**The strain along [11-20] under uniaxial stress that gives AlN (wurtzite) a chosen minimum direct gap**

For AlN (wurtzite), the minimum direct gap depends on strain along [11-20] under uniaxial stress. The aim is a value of 4.703 eV, within 0.010 eV. The calculations are done with r2SCAN in VASP 6.6.1. The settings at which a calculation may be performed are restricted to 0, +1, +2 and +3 %.

The search begins at 0 %. There the value is 4.934 eV.

The first value was too high. It came from a setting at the end of the range. Every other setting lies on the same side. We try +1 % and get 4.856 eV.

A straight line through the last two runs reaches the target at about +3.0 %. The nearest available setting is +3 %. It gives 4.697 eV.

The target is met within the tolerance. That ends the search after three runs.